## A step-by-step screen of crystals that contain osmium for a wanted density

This search asks which of 15 crystals that contain osmium reaches a density of 14.561 g/cm³, with a tolerance of 0.400 g/cm³. The calculations use r2SCAN in the unnamed code and treat the candidates one by one.

For each candidate the mean atomic mass is known in advance, as the following table shows.

| candidate | mean atomic mass (u) |
|---|---|
| PdOs (CsCl type) | 148 |
| OsC2 (Pn-3m) | 71 |
| OsSe (zinc blende) | 135 |
| Mg2OsH6 (Fm-3m) | 27 |
| LiOs (rock salt) | 99 |
| LiOs (CsCl type) | 99 |
| Pd3Os (Cu3Au type) | 127 |
| OsBF6 (R-3) | 39 |
| BaOs3 (Cu3Au type) | 177 |
| ZrVOs3 (cubic perovskite) | 143 |
| Os2C (P6/mmm) | 131 |
| OsTe (zinc blende) | 159 |
| OsBi (rock salt) | 200 |
| TlOs (R-3m) | 197 |
| Os2C3 (P-3m1) | 83 |

For crystals that contain osmium, earlier results suggest that a higher mean atomic mass usually goes together with a higher density. This gives us a useful hint about which candidate to try next.

The first candidate is OsBi, and the calculation gives a density of 15.574 g/cm³.

This is too high, so we next try a crystal with a lower mean atomic mass: BaOs3, whose mean atomic mass is 177 u. It gives 16.278 g/cm³.

For BaOs3 the rule of thumb fails, since the value moved away from the target. We keep in mind that the mean atomic mass is not all that counts and continue. To bring the value down toward the target, we pick a crystal with a lower mean atomic mass, namely PdOs with 148 u. It yields 16.966 g/cm³.

Contrary to the rule, PdOs takes us further from the target. Clearly the mean atomic mass alone does not decide the outcome, so we carry on. To bring the value down toward the target, we pick a crystal with a lower mean atomic mass, namely Pd3Os with 127 u. It yields 14.526 g/cm³.

That is close enough to 14.561 g/cm³, which makes this crystal the one we wanted. We needed four runs to find it.